# Identifying which of the crystals of space group P-3m1 meets a set formation energy

Among 13 crystals of space group P-3m1, a crystal with a formation energy of −1.896 eV/atom, within 0.100 eV/atom, was sought. Candidates were calculated one after another using PBEsol in Quantum ESPRESSO. Earlier calculations had already given mean nearest-neighbour distance for every candidate. These values are listed below.

| candidate | mean nearest-neighbour distance (Å) |
|---|---|
| GeSn2S3 | 2.780 |
| HfWN2 | 2.206 |
| In4Cu7Au | 2.603 |
| Cd2HgF6 | 2.333 |
| LaYSc2O6 | 2.102 |
| Al3Co2Ir | 2.462 |
| Y3ScO6 | 2.187 |
| In2O3 | 2.152 |
| Mg2CdBi2 | 2.985 |
| ZrHfNbN3 | 2.222 |
| WMo2N3 | 2.159 |
| Ti2NbVCr2N6 | 2.065 |
| Ba3HfSn2O9 | 2.235 |

In earlier results for crystals of space group P-3m1, a higher formation energy was mostly found where the mean nearest-neighbour distance was larger. This trend guided the search.

Ba3HfSn2O9 was calculated first and gave −2.679 eV/atom. The result was below the target, so the next candidate had a larger mean nearest-neighbour distance. This was Al3Co2Ir (2.462 Å), which gave −0.697 eV/atom. A straight line through the last two results gave about 2.325 Å for the mean nearest-neighbour distance at the target. The candidate left closest to this was Cd2HgF6, at 2.333 Å, and it gave −1.909 eV/atom. This crystal was accepted as the one sought, which ended the search.